### Finding the share of Co replaced by Pt that gives Co (fcc) a target mean nearest-neighbour distance

The task is to find the share of Co replaced by Pt at which the mean nearest-neighbour distance of Co (fcc) reaches 2.46 Å, within 0.02 Å. Each run is a PBEsol calculation in VASP 6.6.1. Only the settings 0, 12.5, 50, 87.5 and 100 % are supported for runs.

The initial run is made at 100 % and gives 2.77 Å. With the first run at an end of the range and its value too high, only one direction is left to explore. The workflow continues with 50 %: 2.62 Å. The last step was in the right direction but short of the target. The run at 12.5 % yields 2.50 Å. The direction was right, the step too small. Continuing to 0 % gives 2.45 Å. That lies within the tolerance, which ends the search.